SnPbO2 (P4mm): the strain along [001] under uniaxial stress required for a given transverse strain

The strain along [001] under uniaxial stress at which the transverse strain of SnPbO2 (P4mm) reaches −0.092 %, within 0.020 %, was determined by calculations with PBE+D3 in CP2K. The answer has to be looked for among -2, -1, +1 and +2 %, since runs are possible at these settings only.

At −2 %, the first run gave 0.186 %.

Because the result so far was too high and a crystal that is stretched in one direction usually shrinks across it, −1 % was chosen next. It gave 0.086 %.

A linear estimate from the last two runs puts the target at about +0.8 %, so the nearest setting available, +1 %, was used next. It gave −0.083 %.

This lies within the tolerance, and the search was stopped after three runs.